Tuning the mean nearest-neighbour distance of Ba3N (P6_3/mcm) by strain along [0001] under uniaxial stress

For Ba3N (P6_3/mcm), the aim is a mean nearest-neighbour distance of 2.759 Å within 0.001 Å, reached by varying the strain along [0001] under uniaxial stress. The runs use PET-OMat-S in UPET 0.3.1. Runs can be carried out at -1, -0.5, 0, +0.5 and +1 %, and at no other setting.

The search begins at 0 %, where the result is 2.755 Å. Physical reasoning fixes the next step. The present value is too low, and stretching a crystal usually moves its atoms apart, so the search continues with +0.5 %, giving 2.759 Å. The result therefore matches the target of 2.759 Å within the tolerance, and no further runs are needed.